**Finding the thickness of a film with (0001) faces that gives MgSnO3 (R-3) a target ionisation energy**

Which thickness of a film with (0001) faces gives MgSnO3 (R-3) an ionisation energy of 5.670 eV, to within 0.030 eV? Runs with revPBE+D3(BJ) in CP2K settle the question. You start from structures that were already relaxed with PBEsol. You can run the calculation only at 4.7, 9.4, 14.1 and 18.8 Å.

You start at 18.8 Å and obtain 6.286 eV. The first value is too high, and the setting behind it already lies at the edge of the range. The remaining candidates all lie on one side, and 14.1 Å comes next. It yields 6.284 eV.

The last step went the right way but not far enough, so the next run goes further, to 4.7 Å. It gives 5.661 eV. This lies within the tolerance, so the search stops.